**Matching a target formation energy within a set of crystals of space group Pc**

Our target is a formation energy of −2.159 eV/atom, within 0.070 eV/atom, among 13 crystals of space group Pc. Candidates are calculated one at a time with PBE+U in VASP. The mean atomic mass of each candidate is already available, as the following table shows.

```
candidate   mean atomic mass (u)
Na2CoSnO4                   36.0
LiFe2OF5                    25.5
SrVFeF10                    29.6
NaCr2Ag3O6                  45.5
Co3RhO6                     37.6
K6TiCrO7                    29.8
FeCu2O3                     38.5
CoAg2GeO4                   51.4
Cr3CoO6                     31.1
Mg3CrB2O8                   19.6
CoAg2SnO4                   57.2
SrMn2F10                    29.8
K6TiMnO7                    30.0
```

Earlier results for crystals of space group Pc show that those with a higher mean atomic mass mostly have a higher formation energy, and we use this to guide the choice among them.

First in line is Na2CoSnO4. Its formation energy is −1.800 eV/atom. Being above the target, this calls for a candidate with a lower mean atomic mass. Cr3CoO6, at 31.1 u, gives −2.070 eV/atom. A linear estimate from the two latest results points to a mean atomic mass around 29.5 u, and SrVFeF10 (29.6 u) is the nearest candidate still left. It gives −3.014 eV/atom. The result falls short of the target, which points to a higher mean atomic mass. We therefore take K6TiCrO7 (29.8 u) and obtain −2.248 eV/atom. The value lies below the target, so we move to K6TiMnO7, whose higher mean atomic mass of 30.0 u should help. It gives −2.165 eV/atom. The result falls within the tolerance, so this is the crystal the search was after.